### The heat capacity at 300 K of crystals that contain sulfur and the choice of a crystal

The task is to find which of 10 crystals that contain sulfur has a heat capacity at 300 K of 23.05 J/(K·mol of atoms), within 0.10 J/(K·mol of atoms). The heat capacity at 300 K is calculated with PBEsol in VASP 6.6.1, one candidate at a time.

The table below lists the volume per atom of each candidate, as known from earlier calculations.

```
candidate	volume per atom (Å³)
ZnCd3S4 (P-4m2)	23.3
BaCuSF (P4/nmm)	18.2
RbBiS2 (R-3m)	28.0
La2SeS (P4/mmm)	25.9
BeS (zinc blende)	14.2
LiNbS2 (P6_3/mmc)	15.4
Cd4SeS3 (P-43m)	25.6
InAgS2 (I-42d)	23.8
Ca4SeS3 (Pm-3m)	23.2
MgS (wurtzite)	22.5
```

The choice is guided by what earlier results show for crystals that contain sulfur: a larger volume per atom usually comes with a higher heat capacity at 300 K.

We begin with Cd4SeS3 and obtain 23.42 J/(K·mol of atoms).

Too high. Following the rule of thumb, we choose ZnCd3S4, whose volume per atom of 23.3 Å³ is smaller, and find 23.06 J/(K·mol of atoms).

This crystal is therefore the one we were looking for.